The aim is to find the biaxial strain in the (001) plane that gives BaSrZrTiO6 (F-43m) a strain normal to the plane of -1.2 %, to within 0.1 %. We run calculations with PBE in ABINIT to find it. The runs are limited to -2, -1, +1 and +2 %.

The first result, at -1 %, is 0.6 %. The value so far is too high. We know that a crystal that is stretched in a plane usually gets thinner across it. So the next run used +1 %. It gave -0.6 %. The last two runs give a linear estimate of about +2.0 %. The nearest available setting is +2 %. It gives -1.1 %. That is close enough to the target of -1.2 %. The search stops here.